**Screening crystals that contain aluminium for a target shear modulus**

Among 11 crystals that contain aluminium, one with a shear modulus of 16 GPa (tolerance 3 GPa) is sought. The shear modulus is calculated candidate by candidate using SevenNet-0 in SevenNet.

The candidates and their volume per atom, taken from earlier calculations, are shown below.

```json
[
  {"candidate": "Hf3NbAl12", "structure": "Im-3m", "volume per atom (Å³)": 16.779},
  {"candidate": "Al2GaP3", "structure": "P3m1", "volume per atom (Å³)": 20.860},
  {"candidate": "Al2Ga5SbAs6", "structure": "R3m", "volume per atom (Å³)": 24.601},
  {"candidate": "AlGaInP3", "structure": "P3m1", "volume per atom (Å³)": 22.608},
  {"candidate": "MgZnAl3GaO8", "structure": "R3m", "volume per atom (Å³)": 9.995},
  {"candidate": "ScAlGa2O6", "structure": "R3", "volume per atom (Å³)": 10.160},
  {"candidate": "AlGa3In2Sb6", "structure": "P3m1", "volume per atom (Å³)": 32.170},
  {"candidate": "Al2CoRh", "structure": "Heusler", "volume per atom (Å³)": 12.719},
  {"candidate": "Sc6AlN7", "structure": "C2/m", "volume per atom (Å³)": 11.047},
  {"candidate": "Al4CuRu", "structure": "P4/mmm", "volume per atom (Å³)": 16.967},
  {"candidate": "ScAl", "structure": "CsCl type", "volume per atom (Å³)": 19.358}
]
```

For crystals that contain aluminium, previous results suggest that the shear modulus is mostly lower when the volume per atom is larger, and the candidates are chosen with this in mind. Starting with MgZnAl3GaO8, the result is 83 GPa. As the result is too high, the search moves to a larger volume per atom, choosing AlGaInP3 (22.608 Å³). This gives 29 GPa. Drawing a straight line through the two latest results gives a volume per atom of about 25.644 Å³. Al2Ga5SbAs6, with 24.601 Å³, is the nearest of those remaining and gives 24 GPa. This is too high, so a crystal with a larger volume per atom is tried next: AlGa3In2Sb6, whose volume per atom is 32.170 Å³. It gives 14 GPa. That matches the target of 16 GPa, and the search stops after four runs.